Finding the biaxial strain in the (111) plane at which TaCo3 (Cu3Au type) has a given Fermi velocity

We want the Fermi velocity of TaCo3 (Cu3Au type) to be 2.58 ×10⁵ m/s, within 0.02 ×10⁵ m/s. The question is which biaxial strain in the (111) plane gives this. Calculations with PBEsol in GPAW answer it. Only the following settings can be computed: -3, -1.5, 0, +1.5 and +3 %.

The first setting is +1.5 %. The value there is 2.46 ×10⁵ m/s. The value is below the target. We do not yet know the direction. A second run at -1.5 % gives 2.63 ×10⁵ m/s. By a linear estimate, the target is reached at about -0.6 %. We take 0 %, the nearest setting. The run gives 2.55 ×10⁵ m/s. The settings -1.5 % and 0 % are neighbours. The target 2.58 ×10⁵ m/s lies between their results, but neither result is within the tolerance. The closest is 0 %, with 2.55 ×10⁵ m/s. A straight line between the two results reaches the target at about -0.6 %.